# Fermi velocity among crystals of space group I-4m2

The candidates are 12 crystals of space group I-4m2. The goal is a Fermi velocity of 11.12 ×10⁵ m/s, within 0.30 ×10⁵ m/s. We calculate the Fermi velocity of one candidate after another, with PBEsol in VASP.

Each candidate has a known volume per atom from earlier calculations. See the table.

| candidate | volume per atom (Å³) |
|---|---|
| MgGaIn | 23.75 |
| Ni2AuPd | 13.18 |
| NiPtGe | 14.86 |
| MgGaCd | 22.78 |
| AlCoNiRh | 11.92 |
| SnBi | 30.00 |
| RbMnTe2 | 33.07 |
| TiNbAl2 | 16.16 |
| TiAl2Ir | 14.53 |
| Co2PtIr | 12.51 |
| TiAlAgRu | 14.82 |
| NiCu2Ag | 12.41 |

For crystals of space group I-4m2, those with a larger volume per atom mostly have a higher Fermi velocity. This guides the choice.

The calculation for MgGaIn comes first. It gives a Fermi velocity of 12.35 ×10⁵ m/s.

The result is above the target. We pick a crystal with a smaller volume per atom. This is TiNbAl2, at 16.16 Å³. It gives 3.28 ×10⁵ m/s.

A linear estimate from the last two results gives a volume per atom of about 22.72 Å³. The closest remaining candidate is MgGaCd (22.78 Å³). Its result is 11.19 ×10⁵ m/s.

The result meets 11.12 ×10⁵ m/s. This is the crystal we sought, found after three runs.